Screening films with (11-20) faces by ionisation energy

This search covers 11 films with (11-20) faces. The goal is an ionisation energy of 5.720 eV, within 0.030 eV. Each candidate is calculated in turn with WC in PySCF. The input structures had been relaxed with PBE. Each candidate has a known band gap from previous calculations. The table shows these values.

| candidate | crystal structure | film | band gap (eV) |
|---|---|---|---|
| AlInSbP(11-20) | P3m1 | 4.3 Å | 1.51 |
| Al5B5As8P2(11-20) | – | 9 Å, P at the surface | 0.34 |
| CsKBr2(11-20) | R-3m | 5.0 Å | 4.18 |
| InP(11-20) | wurtzite | 8.4 Å | 1.42 |
| Hg2TeSe(11-20) | P3m1 | 9.1 Å | 0.84 |
| InBP2(11-20) | P3m1 | 7.3 Å | 0.57 |
| AlBAs2(11-20) | – | 9 Å, As at the surface | 0.38 |
| AlInP2(11-20) | – | 8 Å, P at the surface | 1.46 |
| Al2In2SbP3(11-20) | – | 8 Å, Sb at the surface | 1.29 |
| Cd2TeSe(11-20) | P3m1 | 6.8 Å | 1.68 |
| Al5B5Sb2As8(11-20) | – | 9 Å, Sb at the surface | 0.38 |

Among films with (11-20) faces, a larger band gap usually goes with a higher ionisation energy. The search uses this to pick the next candidate.

For AlInP2(11-20), the first candidate, the ionisation energy is 5.585 eV.

The value falls short of the target. The search moves to a larger band gap. Cd2TeSe(11-20) has 1.68 eV and gives 5.442 eV.

Cd2TeSe(11-20) did not follow the tendency. Its result is further from the target. The band gap is not the whole story, and the search goes on. Because the result is too low, CsKBr2(11-20) is calculated next. Its band gap of 4.18 eV is larger, and it yields 5.708 eV.

This crystal reaches 5.720 eV within the tolerance. The search stops here.